Goal: the pressure that brings the lattice parameter c of ZrTi2Pb3O9 (P4/mmm) to 11.8326 Å, within 0.0100 Å. Each run is a calculation with PBEsol in VASP 6.6.1. The setup allows runs at 0, 1.5, 3 and 6 GPa, with no settings in between or beyond these.

At 0 GPa the result is 11.9267 Å. So far the result is too high. It is known that pressure usually shortens the lattice parameters. That points to 1.5 GPa as the next setting, and it gives 11.8951 Å. The value changed the right way but not enough, so I go on to 3 GPa, which gives 11.8645 Å. From the last two runs, a linear estimate gives 4.6 GPa. The closest setting available is 6 GPa, and it gives 11.8066 Å. The search ends without a match. The target of 11.8326 Å lies between the results of 3 GPa and 6 GPa, which are neighbours among the available settings, yet both fall outside the tolerance. 6 GPa comes closest, at 11.8066 Å. Interpolating linearly between the two gives about 4.7 GPa for the target.